We look for the pressure that gives SrMgSO (R3m) a lattice parameter c of 17.471 Å, to within 0.040 Å, using PBE in VASP. We can run the calculations only at 0, 4, 8, 12 and 16 GPa.

We start at 0 GPa and get 18.135 Å. So far the value is too high, and pressure usually shortens the lattice parameters. This points to 8 GPa as the next setting. It gives 17.643 Å. From the last two runs a straight line gives roughly 10.8 GPa. We take 12 GPa as the nearest setting. Result: 17.472 Å. The result falls within the tolerance, and the search ends.

Below, every run from this note appears in the order of execution.

\begin{tabular}{lr}
\hline
pressure (GPa) & c (Å) \\
\hline
0 & 18.135 \\
8 & 17.643 \\
12 & 17.472 \\
\hline
\end{tabular}